### Screening crystals of space group P3m1 that contain phosphorus for a target density

Task: find which of 12 crystals of space group P3m1 that contain phosphorus has a density of 7.37 g/cm³, within 0.20 g/cm³. The density is calculated for one candidate at a time with SevenNet-l3i5 in SevenNet. The mean atomic mass is available for all candidates beforehand:

```
candidate  mean atomic mass (u)
TaNbMo2P4                    74
In2PN                        69
Al3AsPN                      33
In2SbP                       96
AlCo2Ag2P                    65
Ga3As2P                      65
GaB2SbP2                     46
In3SbAsP                     95
In3P2N                       70
Mg2PCl                       29
Ga3SbAsP                     73
Al3SbAsP                     51
```

The choice is guided by earlier results for crystals of space group P3m1 that contain phosphorus: a higher mean atomic mass there mostly comes with a higher density.

1. TaNbMo2P4 comes first and gives 7.96 g/cm³.
2. Since the value is too high, the next candidate is AlCo2Ag2P, whose mean atomic mass is lower (65 u). Result: 7.38 g/cm³.

With this crystal the target 7.37 g/cm³ is met, and the search ends after two runs.